One at a time, 10 crystals of space group P-43m are examined with r2SCAN+rVV10 in VASP to find a crystal whose Debye temperature comes to 281 K, within 10 K.

The mean atomic mass is already known for each candidate and is listed in the following table.

```
candidate  mean atomic mass (u)
GaIn3N4                      59
SiGe7                        67
In4AsP3                      78
In4AsN3                      72
Si5Ge3                       45
GaIn3P4                      67
GaIn3As4                     89
Si5C3                        22
H4BrN                        16
Au4BrN                      147
```

The choice of candidates is guided by a trend seen in earlier results for crystals of space group P-43m, in which a higher mean atomic mass is mostly accompanied by a lower Debye temperature.

The first calculation, for GaIn3N4, yields 416 K. Since the value is too high, the next candidate should have a higher mean atomic mass. In4AsP3, with 78 u, gives 286 K. With this value close to 281 K, the search has found its crystal after two runs.